Our goal is a crystal with a surface energy of 0.232 J/m², within 0.030 J/m², among 8 films that contain tin. With PET-MAD-S 1.6 in UPET, we calculate one candidate at a time until we find one. The table below lists the mean nearest-neighbour distance of every candidate, taken from earlier calculations.

| candidate | crystal structure | film | mean nearest-neighbour distance (Å) |
|---|---|---|---|
| CuAgSnSe3(010) | Cm | 4.1 Å | 2.4203 |
| ZnSnN2(100) | Pca2_1 | 8.9 Å | 1.9713 |
| SnPb2TeSe2(010) | Imm2 | 9.3 Å | 2.9567 |
| Sn4PbTe5(110) | I4/mmm | 6.4 Å | 2.9171 |
| LaPdRuSn2(100) | I-4m2 | 8.9 Å | 2.6696 |
| AuPdSn6Bi2(001) | P2 | 5.9 Å | 2.7991 |
| Si4SnC(100) | Imm2 | 7.1 Å | 2.1434 |
| Cu3Sn(0001) | P6_3/mmc | 8.5 Å | 2.6040 |

Earlier results for films that contain tin show that those with a larger mean nearest-neighbour distance mostly have a lower surface energy, and we use this to guide the choice of candidates.

Our first choice is Cu3Sn(0001). Its surface energy is 1.081 J/m². Too high. A crystal with a larger mean nearest-neighbour distance should bring us closer, so we try SnPb2TeSe2(010) with 2.9567 Å, which gives 0.252 J/m². This is the crystal we wanted, found after two runs.